**Screening crystals of four elements by mean nearest-neighbour distance**

The aim is to find, among 9 crystals of four elements, one with a mean nearest-neighbour distance of 1.97 Å, within 0.02 Å. Candidates are calculated one by one with PBEsol in VASP.

The table lists the known mean atomic mass for each candidate.

| candidate | mean atomic mass (u) |
|---|---|
| NbVMo2O8 (P2/m) | 38.65 |
| ZrCoNi5Si6 (Cmm2) | 47.09 |
| MgZn2CdS4 (R3m) | 49.46 |
| Sc2TeSeO (P1) | 62.50 |
| Al2Ga4As3P3 (P3m1) | 54.21 |
| HfTiTa2N4 (P2/m) | 80.54 |
| Na3CaYTe4 (P-43m) | 78.71 |
| Sc3AlIn2N6 (P2/m) | 39.63 |
| NbMoSi3C5 (P3m1) | 33.32 |

Among crystals of four elements, a higher mean atomic mass has mostly gone with a larger mean nearest-neighbour distance in earlier results. The choice follows this trend.

MgZn2CdS4 comes first. Its mean nearest-neighbour distance is 2.36 Å.

Since the value is too high, NbMoSi3C5 is tried next for its lower mean atomic mass of 33.32 u. It gives 1.93 Å.

Linear estimate: a mean atomic mass of about 34.82 u. Nearest remaining candidate: NbVMo2O8, at 38.65 u. Result: 1.96 Å.

This crystal meets the target of 1.97 Å, and the search ends after three runs.